### In search of the right thickness of a film with (11-20) faces: the band gap of CdHgS2 (R3m)

For CdHgS2 (R3m), I searched for the thickness of a film with (11-20) faces that sets its band gap to 2.63 eV, within 0.04 eV, using PBE0@PBE in GPAW. The atomic positions and cells had been relaxed with PBE before I ran these calculations. Only the following settings could be computed: 4.2, 6.3, 8.4 and 10.5 Å.

I started at 4.2 Å and got 3.18 eV.

At the edge of the available range, the first setting gives a value above the target. The search is thus restricted to one side. Setting 8.4 Å is tried next and yields 2.62 eV. That is close enough to the target of 2.63 eV, so the search ends after two runs.